Goal: an ionisation energy of 9.1 eV, within 0.2 eV, among 15 films that contain silicon. Method PBE0@PBE, program GPAW 26.7.0, one crystal per run. Before the runs, all structures had been relaxed with r2SCAN.

Candidates with their band gap, as calculated before:

```
candidate       crystal structure              film  band gap (eV)
SiGe(110)             zinc blende   9.8 Å, H-capped           2.31
Si3Sn(110)                   C2/m   3.9 Å, H-capped           4.37
ZrSiC2(11-20)                 R3m             9.9 Å           2.15
HfSiC2(11-20)                 R3m             9.9 Å           2.19
Si2Sn(100)                  I-4m2   8.2 Å, H-capped           2.11
SiO2(001)                P4_12_12             8.9 Å           6.41
SiGe5(010)                   Imm2  18.2 Å, H-capped           1.83
ZnSi2SnO6(001)               C2/c             7.7 Å           5.02
Si5Ge(100)                   Imm2   5.8 Å, H-capped           2.86
Al2SiGeO7(010)                 Cm            11.8 Å           5.59
LiSi2N3(110)               Cmc2_1             9.2 Å           5.67
Si2Ge3Sn(010)                Imm2  18.2 Å, H-capped           1.75
SiGeO4(110)                C222_1            14.9 Å           6.98
ZrSiO4(110)              I4_1/amd             7.0 Å           6.95
Li2SiO3(110)               Cmc2_1             4.7 Å           6.18
```

Among films that contain silicon, those with a larger band gap have mostly had a higher ionisation energy in earlier results, so the search uses band gap as a guide.

The first candidate, SiO2(001), gives 9.8 eV. Above target, so smaller band gap next: LiSi2N3(110), band gap 5.67 eV, gives 6.7 eV. A line through the last two points gives band gap near 6.24 eV. Li2SiO3(110), at 6.18 eV, is nearest. Result 7.3 eV. After three runs, the search ends here. Judging by the results to date and the rule used to choose candidates, the band gap of the wanted crystal should lie between 6.18 eV and 6.41 eV, but no remaining candidate has a band gap in that interval. The nearest was SiO2(001), with 9.8 eV.